Search for the pressure that gives SnO2 (rutile) a target band gap

At which pressure does SnO2 (rutile) have a band gap of 3.426 eV? A deviation of up to 0.020 eV is accepted. The search uses PBE0@PBE calculations run in GPAW. The geometries come from a prior relaxation with PBEsol. Runs are possible only at the following settings: 0, 1.5, 3 and 6 GPa.

A first run at 6 GPa gives 3.781 eV. Step one took the extreme setting. The value came out too high. This leaves settings on a single side. 3 GPa is chosen next. The result is 3.612 eV. The last two results define a straight line. It meets the target near -0.3 GPa. The next run is at 0 GPa, the nearest available setting, and gives 3.435 eV. The condition is fulfilled. No further runs are needed.